This section traces a search for the pressure at which the minimum direct gap of BP (zinc blende) equals 3.466 eV, within 0.009 eV, based on PBE calculations performed in FLEUR. The geometries were taken from an earlier relaxation with PBEsol. Calculations are available only at the following settings: 0, 5, 10 and 20 GPa.

The first run, at 0 GPa, gives 3.425 eV.

Starting from an end setting, the search obtained a value below the target, so only settings on the opposite side remain under consideration. Of these, 10 GPa is taken next and gives 3.514 eV.

From a linear estimate based on the last two runs, the target should lie near 4.6 GPa. A run at the nearest available setting, 5 GPa, gives 3.470 eV.

With the result now inside the tolerance, the search ends. It required three runs in all.